Calculations with PBE in VASP 6.6.1 were performed for one candidate at a time, in order to identify among 16 crystals that contain iron one whose net spin moment per atom is 1.1 μB, within 0.1 μB.

The candidates are listed below together with their mean nearest-neighbour distance, as determined in earlier calculations.

```
candidate,structure,mean nearest-neighbour distance (Å)
Fe3CoNi2P3,Amm2,2.22
Fe3NiPdPt,Pmm2,2.55
GaFe3Mo3Ge,Pm,2.59
KFeSe2,C2/c,2.62
ZnFe2Se4,spinel,2.43
Fe2As,P-62m,2.37
Fe2NiPt3,P2/m,2.67
FeCo2Pd,P4mm,2.50
Mg3FeB8,Cmmm,1.95
Mn3GaFe3Bi,P-6m2,2.53
Li2CrFeO4,I-4m2,2.01
FeAs,Pnma,2.34
Fe2CoNi3Pt2,C2/m,2.58
MnFe4Ni3Pt2,P4mm,2.56
MnFeNi2,P4mm,2.47
Fe3NiC4,Cm,1.73
```

Among crystals that contain iron, a larger mean nearest-neighbour distance has been found in earlier results to go mostly with a larger net spin moment per atom, and the choice of candidates was guided accordingly. A value of 0.1 μB was obtained for the first candidate, Mg3FeB8. As the value fell short of the target, MnFeNi2, whose mean nearest-neighbour distance is larger at 2.47 Å, was calculated next and gave 1.0 μB. This crystal was therefore identified as the one sought, after two runs.